Which pressure gives CuHgAs (P4/nmm) the wanted volume per atom

To find the pressure that gives CuHgAs (P4/nmm) a volume per atom of 18.31 Å³ within 0.07 Å³, I ran PBE calculations in Quantum ESPRESSO. We can only run the calculations at 0, 1.5, 3 and 6 GPa.

Run one, at 0 GPa: 19.05 Å³. The value so far is too high. Since pressure lowers the volume per atom, the next run was 3 GPa, which gave 18.31 Å³. The result is within the tolerance. The search is finished after two runs.